The question is at which biaxial strain in the (10-10) plane the volume per atom of SiC (wurtzite) reaches 9.973 Å³, to within 0.020 Å³. We answer it by calculation with PBEsol in VASP 6.6.1. It is worth stating the constraint explicitly: the only settings available for runs are -2.25, -1.5, -0.75 and 0 %.

We begin at 0 % and obtain 10.357 Å³. The value so far is too high. Since stretching a crystal usually gives it more volume, the next setting should lie on the side this indicates, and so we take -1.5 %, which gives 10.101 Å³. A straight line through the last two runs reaches the target at about -2.25 %. The nearest available setting is -2.25 %, and it gives 9.975 Å³. That meets the tolerance, and we can stop after three runs.